The question is which of 13 crystals of space group P3m1 has a density of 8.3 g/cm³, within 0.2 g/cm³. I calculated candidates one at a time using PBEsol in VASP.

I had the mean atomic mass for every candidate beforehand. Here it is:

| candidate | mean atomic mass (u) |
|---|---|
| Ti3Al3C4 | 27 |
| Ge2Pb9C | 169 |
| TaNbVC3 | 60 |
| AgSbSe2 | 97 |
| Cd3Se2S | 88 |
| GaBPN | 31 |
| Mg2Pb2SeS3 | 80 |
| Ga2InSb3 | 103 |
| HgSnPbS3 | 104 |
| TaNb2P3 | 77 |
| Zn4Hg2Te3Se3 | 107 |
| Tl2CO | 109 |
| Al2Ga4P3N3 | 39 |

Among crystals of space group P3m1, a higher mean atomic mass has mostly gone with a higher density in earlier results, so I let that guide which candidate to try.

For Ga2InSb3, the first one I calculated, the density is 5.6 g/cm³.

Too low. I moved to Ge2Pb9C, whose mean atomic mass is higher at 169 u, and got 8.3 g/cm³.

That matches the target of 8.3 g/cm³ within the tolerance, so this crystal is the one, found after two runs.